The following runs, performed with PET-OMat-S in UPET 0.3.1, seek the pressure that brings the lattice parameter a of Al8Sb3As4N (P3m1) to 4.0460 Å, with a tolerance of 0.0020 Å. Calculations are available only at the following settings: 0, 0.5, 1 and 1.5 GPa.

The first run, at 0 GPa, gives 4.0798 Å. So far the result is too high. It is known that pressure usually shortens the lattice parameters. The search therefore moves to 1 GPa, which yields 4.0562 Å.

From the last two runs, a linear estimate puts the target at about 1.43 GPa. Of the settings available, 1.5 GPa lies closest, and there the result is 4.0447 Å. This is close enough to the target of 4.0460 Å to satisfy the tolerance. The search therefore ends, having required three runs.